For MgSO (R3m), which biaxial strain in the (0001) plane gives a density of 2.698 g/cm³, within 0.007 g/cm³? I find out by running optB86b-vdW calculations in VASP. Keep in mind that the calculations cover just -0.8, 0, +0.8 and +1.6 %. Values in between were not computed.

Starting at 0 %, I obtain 2.754 g/cm³.
With the value too high, I look at what we know: stretching a crystal usually lowers its density. This points me to +1.6 %, and that run gives 2.685 g/cm³.
Since 0 % and +1.6 % bracket the target, my next run is at +0.8 %, in between. It yields 2.719 g/cm³.
The target of 2.698 g/cm³ falls between the results of the neighbouring settings +0.8 % and +1.6 %, and neither lies within the tolerance. So I end without a match and note +1.6 % as the closest, with 2.685 g/cm³. Drawing a straight line between the two results, I estimate about +1.29 %.